To find out which share of Si replaced by Ge gives PdSi (P2_13) a volume per atom of 15.783 Å³, within 0.020 Å³, we carry out a series of PBE calculations in the unnamed plane-wave code. Calculations are available only at the following settings: 0, 25, 50, 75 and 100 %.

The search opens with a run at 0 %, which gives 14.543 Å³. The opening run was placed at the edge of the range of settings. Its result fell short of the target, which leaves only the settings on one side to explore. Moving to 50 % gives 15.741 Å³. We are closer but not there yet, so the next run goes further, to 100 %. It yields 16.172 Å³. Since the results at 50 % and 100 % bracket the target, the next run is at 75 %, in between, and it yields 15.794 Å³. With that, the target is met within the tolerance, and the search ends. An interpolation between the runs places the exact value of 15.783 Å³ at roughly 69.8 %.